Using r2SCAN in VASP 6.6.1, I compute the minimum direct gap of one candidate after another among 12 crystals of space group I-42d until one is at 0.8 eV to within 0.1 eV. The crystal structures had been relaxed with PBEsol before these calculations.

Known beforehand for all candidates: the mean atomic mass, as follows.

```
candidate  mean atomic mass (u)
SnTe2                       125
MgSiAs2                      51
SnS2                         61
CuBS2                        35
GaCuTe2                      97
SnO2                         50
GeSe2                        77
CuBTe2                       82
GaAgTe2                     108
Ge2SiN4                      33
MgGeAs2                      62
SnSe2                        92
```

Earlier results for crystals of space group I-42d show that those with a higher mean atomic mass mostly have a smaller minimum direct gap. I use this to choose the next candidate.

First run: MgGeAs2, with a minimum direct gap of 1.2 eV.

The result is above the target, so I picked CuBTe2, with a higher mean atomic mass of 82 u. Result: 1.4 eV.

The result for CuBTe2 moved away from the target, against the rule of thumb, so the mean atomic mass is not all that counts. To bring the value down I chose GaAgTe2, whose mean atomic mass of 108 u is higher. Its result is 0.7 eV.

Close enough to 0.8 eV. This is the one.